Calculations with SevenNet-l3i5 in SevenNet 0.13.0 determine the Young's modulus of 10 crystals that contain rubidium, one at a time, until one comes to 19.29 GPa, within 2.00 GPa. Below is the volume per atom of each candidate, taken from earlier calculations.

\begin{tabular}{lrr}
\hline
candidate & structure & volume per atom (Å³) \\
\hline
CsRbSnCl6 & F-43m & 32.93 \\
RbIn6Ag4 & P-6m2 & 25.42 \\
Rb3KTa4O12 & Cm & 17.05 \\
Rb3KNiHgO4 & Amm2 & 24.04 \\
RbSrFe4As4 & C2/m & 19.43 \\
Cs2RbCl3 & I4/mmm & 42.51 \\
RbIn6Ni4 & P-6m2 & 20.18 \\
Rb3KHg2O4 & Amm2 & 25.36 \\
RbAlSiO4 & P6\_3 & 15.67 \\
RbK3Ta4O12 & C2 & 16.56 \\
\hline
\end{tabular}

Among crystals that contain rubidium, a larger volume per atom has mostly gone with a lower Young's modulus in earlier results. The search uses this to pick the next candidate.

A first calculation for Cs2RbCl3 yields 9.58 GPa.

Since the value is below the target, CsRbSnCl6 is chosen for its smaller volume per atom of 32.93 Å³. Its result is 11.42 GPa.

With the value too low, the next candidate is RbIn6Ag4, with a smaller volume per atom (25.42 Å³). It yields 20.56 GPa.

The search ends with this crystal, which meets the target of 19.29 GPa after three runs.